Search over biaxial strain in the (001) plane for a prescribed strain normal to the plane of LaLuAl2O6 (I-42m)

We sought the biaxial strain in the (001) plane at which the strain normal to the plane of LaLuAl2O6 (I-42m) reaches -0.483 %, within 0.100 %, using PBE calculations in VASP 6.6.1. Runs are available at -1.5, -0.75, +0.75 and +1.5 % and at no other settings.

At -0.75 %, the calculated value is 0.572 %. The value obtained so far is too high. Since a crystal that is stretched in a plane usually gets thinner across it, the next run was made at +1.5 %, which gives -1.068 %. A straight line through the last two runs reaches the target at about +0.70 %. The nearest available setting is +0.75 %, which gives -0.547 %. With the target of -0.483 % now matched within the tolerance, the search ends after three runs.